### On the biaxial strain in the (10-10) plane required for a given volume per atom in Si3N4 (P6_3/m)

Using UPET and PET-OMAD-S, a series of runs was performed on Si3N4 (P6_3/m) to locate the biaxial strain in the (10-10) plane at which its volume per atom equals 10.488 Å³ within 0.010 Å³. The setting may take the values -2.25, -1.5, -0.75 and 0 % and no others.

The first run, at -2.25 %, gives 10.193 Å³.

So far the value is too low. It is known that stretching a crystal usually gives it more volume. The search therefore continues with -0.75 %, and the result is 10.392 Å³.

According to a straight line through the last two values, the target should be met at roughly -0.03 %. The run at 0 %, the nearest setting available, gives 10.489 Å³.

This value meets the target within the tolerance, and the search is therefore complete.